For RbCl (rock salt), which share of Cl replaced by I gives a volume per atom of 45.331 Å³? A result within 0.700 Å³ counts. We find out with PBEsol in Quantum ESPRESSO. Keep the available settings in mind. They are 0, 25, 50, 75 and 100 %, and nothing in between.

Our first setting is 100 %. It gives 48.477 Å³. The first run sat at one end of the settings, and the value was too high. There is nowhere to go but the other way. So the next run uses 75 %, which gives 45.774 Å³. Good, that is within the tolerance. No more runs are needed.